Question: which of 10 crystals of space group R-3m has a formation energy of -1.08 eV/atom, within 0.09 eV/atom? We calculate the formation energy with PBEsol in Quantum ESPRESSO, one candidate at a time.

The mean atomic mass is known for all candidates. Here it is:

```
candidate  mean atomic mass (u)
BaCaS2                     60.4
Ta4CrC5                    83.6
Zr2Hf2PC3                  75.8
TiIrSi4                    58.7
SnPb                      163.0
MgHgO2                     64.2
Ba2HgB2O6                  53.9
Pb5TeSe4                  147.9
NiRuW4                    149.2
InNi                       86.8
```

In earlier results for crystals of space group R-3m, mean atomic mass and formation energy mostly rise together: a higher mean atomic mass, a higher formation energy. That tells us where to look.

1. First candidate: SnPb. Its formation energy comes out at 0.00 eV/atom.
2. Too high. So next a crystal with a lower mean atomic mass: Pb5TeSe4, whose mean atomic mass is 147.9 u. It gives -0.50 eV/atom.
3. Since that is too high, we pick a crystal with a lower mean atomic mass, namely InNi at 86.8 u. It gives 0.08 eV/atom.
4. That is further off, although the mean atomic mass of InNi pointed the other way. So the mean atomic mass is only a guide. The search continues. Since that is too high, we pick a crystal with a lower mean atomic mass, namely Ba2HgB2O6 at 53.9 u. It gives -2.32 eV/atom.
5. Linear estimate from the last two results: a mean atomic mass of about 70.9 u. The closest remaining candidate is Zr2Hf2PC3 (75.8 u). Result: -1.07 eV/atom.

This crystal meets the condition, and the search ends here.